At which biaxial strain in the (0001) plane does the in-plane stress of TaSiC2 (P3m1) reach 4.4 GPa, within 0.9 GPa? I answer this with PET-OMat-S calculations in UPET 0.3.1. The available settings are -2.4, -1.2, +1.2 and +2.4 %, and I have no runs between them.

Starting at −1.2 %, I get −5.0 GPa.

So far the result is too low, and more stretching needs more tensile stress. I therefore tried +2.4 % next and got 7.8 GPa.

A straight line through the last two runs reaches the target at about +1.4 %. The nearest available setting is +1.2 %, which gives 3.9 GPa.

That is close enough to the target of 4.4 GPa, and the search ends here.